This search seeks the share of Si replaced by Ge for which the formation energy of PdSi (Pnma) equals -0.613 eV/atom within 0.005 eV/atom. All runs are PBEsol calculations in GPAW 26.7.0. Only the settings 0, 25, 50, 75 and 100 % are available for calculation.

At 100 %, the first run yields -0.516 eV/atom. At the starting setting, which lies at one end of the range, the value came out too high. All remaining candidates lie on one side of this setting. Of these, 75 % was run next. Its result is -0.537 eV/atom. The change was in the right direction but too small. A run further on, at 50 %, gives -0.553 eV/atom. A larger step in the same direction is needed. The run at 0 % gives -0.613 eV/atom. The deviation from -0.613 eV/atom is within the tolerance. In total, the search took four runs.